The task is to find the number of layers giving AuHO2 (Pmn2_1) a minimum direct gap of 1.24 eV, to within 0.02 eV. Runs are done with LDA in GPAW 26.7.0. The crystal structures were relaxed beforehand with rVV10. The available settings are limited to 1, 2, 3 and 5 layers.

We start at 5 layers and obtain 1.18 eV. Since the first run, at an extreme setting, came out too low, settings on only one side are left. Next: 3 layers, giving 1.23 eV. The target, 1.24 eV, is met within tolerance. Search complete.